Among 10 crystals that contain cadmium, the one with a density of 6.455 g/cm³, within 0.060 g/cm³, is sought. The density is calculated with PBEsol in GPAW for one candidate at a time.

Known values of the mean atomic mass for the candidates are collected in the table below.

| candidate | mean atomic mass (u) |
|---|---|
| ZnCdSn2As4 (I-4) | 89.4 |
| ZrCdS3 (R-3c) | 60.0 |
| CdGeAs2 (Aem2) | 83.7 |
| CdF2 (rutile) | 50.1 |
| CdSnAs2 (I-42d) | 95.2 |
| CrCdTe2 (R3m) | 104.9 |
| Cd2SbCl (R3m) | 95.5 |
| CdHg2S3 (P3m1) | 101.6 |
| CrCdTeS (P3m1) | 81.0 |
| Cd2HgSe3 (P3m1) | 110.4 |

Earlier results for crystals that contain cadmium show that those with a higher mean atomic mass mostly have a higher density. This is used to guide the choice of candidates.

The first candidate is CdGeAs2, for which a density of 5.528 g/cm³ is obtained. A higher mean atomic mass is sought in the next candidate because the last result lies below the target. This leads to Cd2HgSe3, with 110.4 u, which gives 6.463 g/cm³. This crystal is therefore accepted as the one looked for, and the search is concluded.